The aim is to find, among 11 films with (001) faces, one with an ionisation energy of 7.67 eV, give or take 0.10 eV. Candidates are calculated one by one with PBEsol in the unnamed plane-wave code. From previous calculations, the mean nearest-neighbour distance of every candidate is known. The table lists them.

```
candidate         crystal structure                     film  mean nearest-neighbour distance (Å)
YGaO3(001)                     C2/m                    6.0 Å                               1.8966
KAgSiO3(001)                   C2/c                   10.0 Å                               1.8597
CdO(001)                   P4_2/mnm                    5.4 Å                               2.1341
BaTiS4(001)                    C2/c                    8.3 Å                               2.3082
ZnGeO3(001)                    Pnma                   10.0 Å                               1.9046
Sr10Br2N5F3(001)                  –  13 Å, Br at the surface                               2.5701
Ge2SnO6(001)                   C2/c                    7.9 Å                               1.8128
Rh4SbAs3Te4(001)                  –  12 Å, Sb at the surface                               2.4936
SiO2(001)                  P4_12_12                    5.3 Å                               1.5696
GeN2(001)                      Pa-3                    9.4 Å                               1.6142
PbS(001)                  rock salt                   14.8 Å                               2.8216
```

In earlier results for films with (001) faces, a lower ionisation energy mostly came with a larger mean nearest-neighbour distance, so the mean nearest-neighbour distance serves as a guide.

First up is Rh4SbAs3Te4(001), which gives 4.82 eV.

Since the value falls short, we turn to GeN2(001), with a smaller mean nearest-neighbour distance of 1.6142 Å. The result is 4.96 eV.

Below target. Next is SiO2(001), chosen for its smaller mean nearest-neighbour distance (1.5696 Å), and it gives 7.69 eV.

That is a match, which ends the search after three runs.